# Screening crystals of space group C2/m for a target mean nearest-neighbour distance

To find a crystal among 9 crystals of space group C2/m with a mean nearest-neighbour distance of 2.558 Å, within 0.010 Å, the candidates were calculated one by one with PBE+D3(BJ), using the unnamed code.

The mean atomic mass of each candidate was already known and is listed in the following table.

| candidate | mean atomic mass (u) |
|---|---|
| Hf3Se2S4 | 91 |
| PtSnTe4 | 137 |
| MgCdI4 | 107 |
| PtSnSe4 | 105 |
| PtSnS4 | 74 |
| BiSbTe2Se | 133 |
| GaSbTe3 | 115 |
| SnSeS | 77 |
| InSbTe3 | 124 |

Earlier results for crystals of space group C2/m showed that those with a higher mean atomic mass mostly had a larger mean nearest-neighbour distance, and this guided the choice of candidates.

Starting with GaSbTe3, the mean nearest-neighbour distance was found to be 2.814 Å. To bring the value down, the search moved to a lower mean atomic mass: Hf3Se2S4, with 91 u, gave 2.561 Å. This crystal therefore matched the target of 2.558 Å, and the search was complete after two runs.